Search among crystals with the bcc structure for a specified Debye temperature

We sought, among 9 crystals with the bcc structure, a crystal with a Debye temperature of 181.86 K, within 10.00 K. The Debye temperature was calculated for one candidate at a time with PET-OMat-S in UPET 0.3.1.

The volume per atom of each candidate, as known from earlier calculations, is listed in the table below.

| candidate | volume per atom (Å³) |
|---|---|
| Fe | 11.386 |
| V | 13.435 |
| Mo | 15.789 |
| Ta | 18.249 |
| K | 72.873 |
| Sb | 27.272 |
| W | 16.168 |
| Tl | 31.395 |
| Cr | 11.574 |

Earlier results for crystals with the bcc structure show that those with a larger volume per atom mostly have a lower Debye temperature, and this trend was used to guide the choice of candidates.

Starting with Fe, the calculated Debye temperature is 463.32 K. The value lies above the target. The next candidate, Tl, has a larger volume per atom of 31.395 Å³ and yields 61.82 K. Joining the last two points by a straight line suggests a volume per atom of roughly 25.413 Å³. We therefore calculated Sb (27.272 Å³), the closest of those left, obtaining 170.22 K. Since the result is too low, a candidate with a smaller volume per atom was selected, namely Ta (18.249 Å³), which gives 185.39 K. The search thus ends with this crystal, whose value agrees with the target of 181.86 K within the tolerance.